## Finding the share of Lu replaced by Ti that gives LuH2 (fluorite) a wanted shear modulus

Here we search for the share of Lu replaced by Ti that gives LuH2 (fluorite) a shear modulus of 66 GPa, within 3 GPa, using PET-OMAD-S in UPET. Keep in mind that runs can be done at 0, 25, 50 and 75 % and nowhere in between.

At 0 %, the first result is 98 GPa.

The first result, taken at an end of the range, was too high. That leaves settings on one side only, so we go on with 25 %, which yields 67 GPa.

That is close enough to 66 GPa, so we stop.